**Biaxial strain in the (001) plane as a control on the in-plane stress of FeCoNiPt (Pmmm)**

Using PW91 in SIESTA 5.4.2, we look for the biaxial strain in the (001) plane that brings the in-plane stress of FeCoNiPt (Pmmm) to -5.580 GPa, within 0.500 GPa. Runs are available at -1.6, -0.8, +0.8 and +1.6 % and at no other setting, so the answer must be one of these.

We start with +0.8 % and obtain 2.801 GPa. The last value is too high, and more stretching needs more tensile stress. So we step to -0.8 %, where the calculation returns -1.945 GPa. A linear estimate from the last two runs points to about -2.03 %. We run at -1.6 %, the closest setting we have, and get -5.716 GPa. With this value inside the tolerance, the search is complete after three runs.